# Adjusting pressure to set the band gap of HgSO4 (F-43m)

For HgSO4 (F-43m), the pressure giving a band gap of 4.496 eV, within 0.050 eV, was sought. The runs used HSE06@PBE in GPAW. All crystals were taken in structures that had already been relaxed with PBE. Runs were available for 0, 2, 4, 6 and 8 GPa, and only for these.

At 6 GPa, the starting point, the result was 4.344 eV. The value was below the target. With one run only the direction was unknown, so 4 GPa was tried next, giving 4.128 eV. A linear estimate from the last two runs put the target at about 7.4 GPa. The run was made at 8 GPa, the closest setting available, and gave 4.531 eV. The result lay within the tolerance of the target, so no further runs were made.